## On the choice of share of Si replaced by In that gives W3MoSi4Ge4 (I4mm) a desired density of states near the Fermi level

For W3MoSi4Ge4 (I4mm), the aim is to find the share of Si replaced by In at which the density of states near the Fermi level comes to 0.145 states/eV per atom within 0.005 states/eV per atom. Calculations with r2SCAN, carried out in the unnamed code, settle the matter. Runs are possible at no settings other than 0, 5, 12.5 and 25 %, so the question can be answered only to within the spacing of this set.

At 12.5 %, the starting point, the result is 0.202 states/eV per atom.

This is too high, and since a single run does not show which way to go, a second run is made at 0 %. It gives 0.142 states/eV per atom.

This meets the target 0.145 states/eV per atom within the tolerance, which concludes the search after two runs.